Among 13 crystals of space group R3m that contain bromine, we looked for one with an effective electron mass of 0.166 mₑ, within 0.010 mₑ. The effective electron mass was calculated with PBE in GPAW, candidate by candidate. We started from earlier results. The table gives the minimum direct gap for each candidate.

<table>
<tr><th>candidate</th><th>minimum direct gap (eV)</th></tr>
<tr><td>NaAgBrCl</td><td>2.3</td></tr>
<tr><td>AlAuAsBr</td><td>0.9</td></tr>
<tr><td>Cs2GaTlBr3F3</td><td>1.5</td></tr>
<tr><td>KAgIBr</td><td>2.2</td></tr>
<tr><td>Y2MgP2Br2</td><td>1.3</td></tr>
<tr><td>CuAgIBr</td><td>0.6</td></tr>
<tr><td>CuAgBr2</td><td>0.4</td></tr>
<tr><td>Y2CdP2Br2</td><td>0.5</td></tr>
<tr><td>RbAgIBr</td><td>2.2</td></tr>
<tr><td>Sr2IBrCl2</td><td>4.3</td></tr>
<tr><td>NaAgIBr</td><td>2.0</td></tr>
<tr><td>LiAgIBr</td><td>2.0</td></tr>
<tr><td>CsLiBrCl</td><td>4.2</td></tr>
</table>

Among crystals of space group R3m that contain bromine, a larger minimum direct gap had mostly gone with a larger effective electron mass in earlier results. We used this to choose.

The first candidate was LiAgIBr. Its effective electron mass came out as 0.264 mₑ. This was too high. We picked CuAgIBr, with a smaller minimum direct gap of 0.6 eV. The result was 0.161 mₑ. The crystal matched the target. We stopped here.